We want to know at which biaxial strain in the (001) plane the band gap of ZrO2 (P4_2/nmc) comes to 4.155 eV, allowing a deviation of 0.005 eV. Calculations with revPBE in Elk give the answer. The structures used here come from an earlier relaxation with PBEsol, not with the method of the present calculations. The set of allowed settings is limited to -1.5, -1, -0.5 and 0 %.

At 0 %, the first run gives a value of 4.078 eV. The first run was made at an extreme setting, and the result was below the target. This leaves settings on one side only. We therefore try -1 % next and obtain 4.153 eV. That is close enough to 4.155 eV, and no further runs are needed.